We looked for the pressure at which Ga5Sb2As2P (R3m) has a volume per atom of 23.3 Å³, to within 0.1 Å³, using PET-OMAD-S in UPET. Only the settings 0, 1.5, 3, 4.5 and 6 GPa were available for the runs.

The search began at 0 GPa. The result was 24.4 Å³. Because pressure lowers the volume per atom and the last result was too high, the next setting followed directly: 1.5 GPa. Its run gave 23.8 Å³. A linear estimate from the last two runs gave about 2.8 GPa. At 3 GPa, the nearest available setting, the result was 23.3 Å³. This was close enough to 23.3 Å³, which ended the search after three runs.